### Crystals that contain vanadium screened by formation energy

Among 15 crystals that contain vanadium, one with a formation energy of -0.9969 eV/atom, within 0.0500 eV/atom, was sought. Each candidate was calculated in turn with r2SCAN in GPAW. Before the search, the mean nearest-neighbour distance of each candidate was already known from earlier calculations:

| candidate | mean nearest-neighbour distance (Å) |
|---|---|
| YNbV5Sn6 (Cmm2) | 2.812 |
| VMoSiGe3 (Cm) | 2.621 |
| TaVRu2 (P4/mmm) | 2.619 |
| VZnF5 (C2/c) | 1.929 |
| VWB2 (Amm2) | 2.052 |
| HfTiV2Si4 (Pm) | 2.467 |
| TiVNiGe (Pmn2_1) | 2.498 |
| TaVCo6 (P-6m2) | 2.450 |
| VMoSi3Ge (Amm2) | 2.581 |
| V3Cr5 (P4/mmm) | 2.475 |
| VS (NiAs type) | 2.387 |
| VCuBr2F (P2/m) | 2.340 |
| VWSi2Ge2 (P4/mmm) | 2.566 |
| V2AlC (P6_3/mmc) | 2.193 |
| TiVSi2 (Immm) | 2.531 |

Earlier results for crystals that contain vanadium showed that those with a larger mean nearest-neighbour distance mostly had a higher formation energy. This guided the choice of candidates.

The search began with TiVSi2, whose formation energy came out as -0.4201 eV/atom. This was too high, so a crystal with a smaller mean nearest-neighbour distance came next: VCuBr2F, with a mean nearest-neighbour distance of 2.340 Å. It gave -1.2977 eV/atom. A straight line through the last two results put the target at a mean nearest-neighbour distance of about 2.405 Å. Of the crystals left, VS came nearest (2.387 Å), and it gave -1.0150 eV/atom. This crystal satisfied the target within the tolerance, and no further candidates were checked.